### Search over pressure for a target lattice parameter c of Si2C (P3m1)

Calculations with PBEsol, performed in VASP 6.6.1, were used to establish at which pressure the lattice parameter c of Si2C (P3m1) came to 18.4753 Å within a tolerance of 0.0100 Å. The calculations were restricted to 0, 2, 4 and 6 GPa, and no other settings were available.

A first calculation was carried out at 0 GPa and gave 18.6657 Å. The current value was too high, and because pressure usually shortens the lattice parameters, the search turned to the side this implied. At 4 GPa the result was 18.5334 Å. The last two results, joined by a straight line, pointed to roughly 5.8 GPa. Since 6 GPa was the nearest available setting, the run was made there, giving 18.4702 Å. The run at 6 GPa gave 18.4702 Å, which met the target of 18.4753 Å, so the search concluded after three runs.